At which pressure does the minimum optical phonon frequency of H2C6S2I2O (P-1) reach 54 cm⁻¹, within 1 cm⁻¹? We answer this with PET-MAD-S 1.6+D3(BJ) calculations in UPET 0.3.1. We can run the calculations only at 0, 1.5, 3 and 4.5 GPa.

The first run, at 0 GPa, gives 34 cm⁻¹. Our first run sits at an extreme setting, and its value comes out too low. Only settings on one side remain, so we try 1.5 GPa next, which gives 45 cm⁻¹.

The linear estimate from the last two runs points to about 2.7 GPa, so we run the nearest setting, 3 GPa, and get 50 cm⁻¹. A straight line through the last two runs reaches the target at about 4.2 GPa. The nearest available setting is 4.5 GPa, which gives 54 cm⁻¹. That is close enough to the target of 54 cm⁻¹, and the search ends.